Adjusting strain along [001] under uniaxial stress to reach a target density in ZrHfO4 (I4_1/a)

Target for this series: a density of 8.297 g/cm³ for ZrHfO4 (I4_1/a), within 0.008 g/cm³, by adjusting the strain along [001] under uniaxial stress. Calculations are done with PET-MAD-S 1.6 in UPET. Calculations could be carried out only at the following settings: -0.8, 0, +0.8 and +1.6 %.

The series began at 0 %, with a result of 8.245 g/cm³. It is known that stretching a crystal usually lowers its density. As the present value is too low, the search moved to -0.8 %, which gave 8.296 g/cm³. The result agrees with the target of 8.297 g/cm³ within the tolerance, so no further runs are needed. The search took two runs.